# Locating a crystal with a specified formation energy among crystals that contain gallium

Which of the 10 crystals that contain gallium has a formation energy of −0.51 eV/atom, to within 0.02 eV/atom? The formation energy is calculated for one candidate at a time with PBE in Quantum ESPRESSO 7.5.

The candidates, with their known values of mean atomic mass, are as follows.

```
candidate	structure	mean atomic mass (u)
AlGa3InN5	Cm	42
GaIn2Sb2N	Imm2	93
Ga2Fe3Co3Ni2	P4mm	60
ScAl3Ga2N6	Cm	29
Al3Ga2As5	R3m	60
GaIn2As2P	Imm2	80
AlGa3AsP3	Amm2	50
Al2GaBAs4	Pm	54
Al3Ga2AsP4	R3m	42
Al8GaInSb10	Cm	81
```

The choice of candidate is guided by earlier results for crystals that contain gallium: in these, the mean atomic mass and formation energy mostly rise together, so a higher mean atomic mass points to a higher formation energy.

First, GaIn2Sb2N is calculated, giving 0.10 eV/atom.

Since the value is too high, Al2GaBAs4 is tried next because of its lower mean atomic mass of 54 u. Its result is −0.20 eV/atom.

The result lies above the target. We therefore move to a lower mean atomic mass and try ScAl3Ga2N6 (29 u), which gives −1.08 eV/atom.

As the value falls short of the target, a crystal with a higher mean atomic mass is chosen next. This is AlGa3AsP3, at 50 u, and the result is −0.44 eV/atom.

Too high. The next choice is AlGa3InN5, whose mean atomic mass of 42 u is lower, and it yields −0.50 eV/atom.

The value is close enough to −0.51 eV/atom, so this is the crystal required.